# Screening crystals that contain lead by density

Which of 9 crystals that contain lead has a density of 4.9 g/cm³, within 0.1 g/cm³? The density is calculated with LDA in CP2K 2026.2, one candidate at a time.

The mean atomic mass of each candidate is known in advance:

| candidate | mean atomic mass (u) |
|---|---|
| GePbTeC (R3m) | 104.86 |
| MgPbSeS (Pmm2) | 85.63 |
| Si2Ge2PbC (Imm2) | 70.11 |
| GePbP2 (P3m1) | 85.44 |
| SnPb4TeS4 (R3m) | 120.33 |
| HgPbTe2 (P6_3mc) | 165.75 |
| Cs2CdPbF6 (R-3m) | 69.94 |
| Si5Ge6Pb (Cm) | 65.28 |
| CdPb2Te2S (P-3m1) | 135.68 |

Earlier results show a trend for crystals that contain lead. Those whose mean atomic mass is higher mostly have a higher density, and this guides the selection.

First, Cs2CdPbF6 is calculated. Its density is 6.1 g/cm³. Above target, so the search moves to Si5Ge6Pb, with a lower mean atomic mass (65.28 u), and obtains 5.0 g/cm³. This crystal fits the requirement within the tolerance, which completes the search after two runs.